In this exercise, the ionisation energy of 9 films with (001) faces is calculated candidate by candidate with PBE in Quantum ESPRESSO 7.5, until one is found at 7.07 eV within 0.20 eV.

For each candidate, the band gap has already been calculated. The table gives these values.

```
candidate,crystal structure,film,band gap (eV)
YScAlN3(001),–,"13 Å, Y at the surface",0.177
RuTe2(001),Pa-3,6.5 Å,0.330
TiO2(001),Pnma,13.6 Å,2.468
MoPbO4(001),I4_1/a,15.4 Å,2.777
CdSbS2Cl(001),Pnma,19.2 Å,0.916
SrTe2(001),Pa-3,4.0 Å,1.394
KNa2AuO2(001),Pnnm,7.9 Å,1.163
MgWO4(001),P2/c,7.5 Å,2.830
Na4SnS4(001),P-42_1c,7.0 Å,2.063
```

Among films with (001) faces, a larger band gap has mostly gone together with a higher ionisation energy in earlier results. We use this tendency to choose among the candidates.

1. Starting with Na4SnS4(001), we obtain 5.89 eV.
2. As the result is too low, we proceed to MoPbO4(001), whose band gap of 2.777 eV is larger. The calculation gives 7.21 eV.

This crystal is therefore the one sought, and the search ends here.